To find the strain along [001] under uniaxial stress at which BaSrTi2O6 (Pmm2) has a volume per atom of 12.600 Å³ (within 0.010 Å³), I ran a series of r2SCAN calculations with VASP. Runs are only possible at 0, +0.8, +1.6 and +2.4 %, so the answer has to come from one of those settings.

The first run, at 0 %, gives 12.464 Å³. Because stretching a crystal usually gives it more volume, a result that is too low points toward +1.6 %. Running that setting gives 12.604 Å³. That falls within the tolerance, so no further runs are needed. For exactly 12.600 Å³, the interpolation between runs points to roughly +1.554 %.